We look for a crystal with a minimum direct gap of 0.54 eV, give or take 0.08 eV, among 12 crystals that contain indium. The minimum direct gap is computed for one candidate after another, with PW91 in SIESTA. The crystal structures used here had been relaxed beforehand with PBEsol.

For every candidate, the mean atomic mass is known in advance. Here they are:

| candidate | structure | mean atomic mass (u) |
|---|---|---|
| GaInN2 | Pmc2_1 | 53.14 |
| Y3InN4 | C2/m | 54.70 |
| Sc2GaInO6 | P-3m1 | 37.04 |
| ScInN2 | R-3m | 46.95 |
| GaInN2 | Cm | 53.14 |
| AlIn2P3 | I-4m2 | 58.26 |
| YSc2In2N5 | R-3m | 47.85 |
| Sc2Al3In2N7 | Cm | 35.61 |
| Sc3InN4 | C2/m | 38.21 |
| Y2Sc2InN5 | R3m | 45.26 |
| Sc2GaInO6 | R3 | 37.04 |
| GaIn2P3 | Imm2 | 65.38 |

Earlier results for crystals that contain indium show that those with a higher mean atomic mass mostly have a smaller minimum direct gap, which helps choose where to look next.

The first candidate is Y2Sc2InN5, and its minimum direct gap comes out as 1.30 eV. The value lies above the target, and GaInN2 (Cm), whose mean atomic mass of 53.14 u is higher, is tried next. The result is 0.57 eV. That matches the target of 0.54 eV, and the search ends after two runs.